To find which of 12 crystals with the Heusler structure that contain ruthenium has a minimum optical phonon frequency of 206.54 cm⁻¹ within 3.00 cm⁻¹, candidates are calculated one at a time with r2SCAN in VASP 6.6.1.

Earlier calculations give the mean nearest-neighbour distance of each candidate, as listed below.

```
candidate  mean nearest-neighbour distance (Å)
Ru2SiGe                                 2.5696
MnAlRu2                                 2.5771
FeRu2Bi                                 2.7392
Ru2SiAs                                 2.5927
TiAlRu2                                 2.6226
NbPtRu2                                 2.7010
AlGaRu2                                 2.5904
TiNbRu2                                 2.6985
FeRu2Si                                 2.5452
TiTaRu2                                 2.6983
NbAlRu2                                 2.6654
V2RuMo                                  2.6179
```

The choice is guided by a trend seen in earlier results for crystals with the Heusler structure that contain ruthenium: those with a larger mean nearest-neighbour distance mostly show a lower minimum optical phonon frequency.

Starting with TiNbRu2, the minimum optical phonon frequency comes out at 183.68 cm⁻¹.

That is too low, so a crystal with a smaller mean nearest-neighbour distance comes next: NbAlRu2, whose mean nearest-neighbour distance is 2.6654 Å. It gives 206.51 cm⁻¹.

The search ends with NbAlRu2, whose value of 206.51 cm⁻¹ is close enough to 206.54 cm⁻¹, after two runs.